# The strain along [001] under uniaxial stress at which Ir2B3 (C2/m) reaches a given uniaxial stress

To find the strain along [001] under uniaxial stress at which Ir2B3 (C2/m) has a uniaxial stress of -3.2 GPa (within 0.2 GPa), calculations were run with r2SCAN using VASP 6.6.1. Within this data set, results can only be looked up at -1.5, -0.75, +0.75 and +1.5 %.

The search starts at +1.5 %, where the result is 1.9 GPa.

The value so far is too high. Since more stretching needs more tensile stress, the next run uses -0.75 %, which gives -1.4 GPa.

From a straight line through the last two points, the target lies at about -1.98 %. The run at -1.5 %, which is closest to that, gives -3.1 GPa.

With -3.1 GPa at -1.5 %, the target of -3.2 GPa is reached after three runs.